Finding the share of In replaced by Al at which SrLiIn3P4 (P-43m) reaches a target band gap

At what share of In replaced by Al does SrLiIn3P4 (P-43m) reach a band gap of 0.62 eV, within 0.05 eV? Calculations with PBEsol in VASP 6.6.1 can answer that, as follows. Runs can be set up at 0, 33.3, 66.7 and 100 %, but not at any setting other than these.

The first run, at 100 %, gives 1.39 eV.
At an end of the range, the first value was too high. There is nothing further out to try, so the search steps inward to 33.3 %, where the value is 0.65 eV.
That counts as a match for the target, and the search is finished after two runs.